### Searching among crystals that contain oxygen for a crystal with a set band gap

Using revPBE+D3 in SIESTA, I calculate the band gap of 8 crystals that contain oxygen one at a time until one reaches 5.572 eV within 0.200 eV. For the structures, I used the result of a relaxation with r2SCAN done before these runs. The candidates and their known mean atomic mass are as follows.

| candidate | structure | mean atomic mass (u) |
|---|---|---|
| Si3PbO8 | Immm | 35 |
| Si3GeO8 | P-4m2 | 24 |
| SiO2 | rutile | 20 |
| BaCaSn2O6 | P4/mmm | 51 |
| Si3SnO8 | P-4m2 | 28 |
| PbO2 | rutile | 80 |
| SiPbO4 | I4_1md | 50 |
| BaSn2PbO6 | P4/mmm | 68 |

In earlier results for crystals that contain oxygen, the band gap mostly went down when the mean atomic mass went up. This guides the search.

My first run is for Si3SnO8, and the result is 3.777 eV. That is too low, so I take a crystal with a lower mean atomic mass next: SiO2, whose mean atomic mass is 20 u. It gives 5.462 eV. This is the crystal I was looking for, so the search ends here.